The question was which pressure brings the lattice parameter a of BiSbTe2O2 (Cmmm) to 7.25 Å, give or take 0.01 Å. I answered it with PBE runs in the unnamed plane-wave code. The calculations can only be done at 0, 1.5, 3, 4.5 and 6 GPa, so those are the values to pick from.

I started at 0 GPa. That gave 7.36 Å. So far the value is too high. Since pressure usually shortens the lattice parameters, the next setting should be 1.5 GPa. It gives 7.32 Å. Drawing a straight line through the last two points gives about 4.1 GPa. The closest I could run was 4.5 GPa, which gave 7.27 Å. From the last two runs, a linear estimate gives roughly 5.7 GPa. So I ran 6 GPa, the nearest setting. That gave 7.24 Å. This lies within the tolerance of the target. The search took four runs.